The question addressed here is which volume per atom yields a pressure of 2.1 GPa for Tl (bcc), within 0.2 GPa. It is answered by RPBE calculations in the unnamed plane-wave code. The set of settings for which runs are possible is limited to 31.117, 35.176, 36.529 and 37.882 Å³.

A first run at 36.529 Å³ gives −1.2 GPa.

The last value was found to be too low. This points to the side of 31.117 Å³, because a smaller volume means a higher pressure, and a value of 2.0 GPa was obtained with that setting. The target value, 2.1 GPa, is thus reached within the tolerance, and the search was stopped.